### A wanted minimum direct gap for Mg3ZnSeS3 (Pmm2) by adjusting the biaxial strain in the (001) plane

At which biaxial strain in the (001) plane does the minimum direct gap of Mg3ZnSeS3 (Pmm2) reach 4.805 eV, within 0.006 eV? Runs with GLLB-SC in GPAW 26.7.0 answer this. The calculations start from structures already relaxed with PBEsol. The choice is limited to -3, -2, -1 and 0 %, since calculations are possible at these settings and at no others.

At 0 %, the first calculation gives 4.819 eV. The search began at the limit of the available settings, and the result there was too high. With only one direction left open, the next run took −2 % and returned 4.750 eV.

With the target between the results at −2 % and 0 %, the run at −1 % follows and gives 4.789 eV. No setting reaches the target. The neighbouring settings −1 % and 0 % bracket 4.805 eV, but neither result is within the tolerance. The closer one is 0 %, at 4.819 eV, and a straight line between the two results would reach the target at about −0.5 %.